At which share of In replaced by Al does the volume per atom of InAs (wurtzite) reach 23.8 Å³, within 0.3 Å³? To answer this, calculations with PBEsol in VASP 6.6.1 are run at several settings. The calculations, however, can only be carried out at 0, 33.3, 66.7, 83.3 and 100 %, and at no other settings.

The search opens with a run at 0 %, and the result is 28.2 Å³. An extreme setting was used for the first run, and the value it produced is too high. This leaves settings on one side only, and the natural next step is 33.3 %. That run gives 26.2 Å³. Drawing a straight line through the two latest results, we expect the target near 73 %. We therefore run at 66.7 %, the closest setting available, and obtain 24.5 Å³. A linear estimate from the last two runs places the target at roughly 80 %, so the next run is at the nearest available setting, 83.3 %. It gives 23.7 Å³. This meets the target of 23.8 Å³ within the tolerance, and so the search is finished.